## Locating the biaxial strain in the (010) plane that yields a desired density for Si11Ge5 (Pm)

We determine the biaxial strain in the (010) plane at which Si11Ge5 (Pm) attains a density of 3.267 g/cm³ to within 0.010 g/cm³, using r2SCAN in GPAW. Only the settings -2, -1, 0, +1 and +2 % are admissible for the calculations.

At -2 %, the initial calculation yields 3.430 g/cm³. The value obtained so far is too high. It is known that stretching a crystal usually lowers its density, so the search moves to -1 % and obtains 3.378 g/cm³. Drawing a straight line through the last two results points to about +1.1 %. The run at +1 %, closest to this, gives 3.273 g/cm³. This value falls inside the tolerance, which concludes the search.